# The biaxial strain in the (010) plane that gives Ga3As2P (Cc) a chosen minimum direct gap

This search looks for the biaxial strain in the (010) plane that brings the minimum direct gap of Ga3As2P (Cc) to 1.85 eV. A deviation of up to 0.03 eV is accepted. All runs use PBE0@PBE in GPAW. Structural relaxation was done separately, using r2SCAN. Only the settings 0, +0.75, +1.5 and +2.25 % were available for the runs.

A first calculation at 0 % returns 2.37 eV. Since the first setting lies at one end of the range, a result that is too high leaves only one side open. The search moves to +0.75 %. This run gives 2.21 eV. Fitting a straight line to the last two runs points to about +2.44 %. We take +2.25 % as the nearest option. The result is 1.87 eV. The tolerance is met, and the search stops after three runs.